We search for the share of Ti replaced by Hf at which the mean nearest-neighbour distance of Ti3VO8 (Cm) equals 1.8434 Å within 0.0040 Å, using PBE in CP2K 2026.2. Runs can only be done at 0, 33.3, 66.7 and 100 %. Nothing in between is available.

The search begins at 66.7 %, with a result of 1.8959 Å. The first value lies above the target. Which way to move is not yet known, so a second run follows at 0 %, with 1.8457 Å. This lies within the tolerance, and the search ends.